Among 13 crystals that contain chlorine, we seek one with a band gap of 1.846 eV ± 0.300 eV, computing candidates in turn with G0W0@PBE using VASP. The underlying crystal structures were obtained by relaxation with r2SCAN+D3(BJ). Known values of mean atomic mass for all candidates are given below.

```
candidate           mean atomic mass (u)
CdCl2 (R-3m)                          61
ZrTiCl8 (P2)                          42
BiTeCl (P6_3mc)                      124
ScAlCl6 (R3)                          36
ZrCl4 (P2/c)                          47
H5C9Cl (P-1)                          10
Bi2SeSCl2 (Pmc2_1)                   100
Bi2S2ICl (Pmn2_1)                    107
TiCl4 (C2/c)                          38
SnCl4 (P2/c)                          52
BeCl2 (Ibam)                          27
HCl (Cmc2_1)                          18
HfCl4 (P2/c)                          64
```

The choice is guided by earlier results for crystals that contain chlorine: those with a higher mean atomic mass mostly have a smaller band gap. First, BeCl2 is calculated: 9.239 eV. To lower the result, the next candidate has a higher mean atomic mass: BiTeCl at 124 u, yielding 1.828 eV. BiTeCl satisfies the target of 1.846 eV, giving 1.828 eV.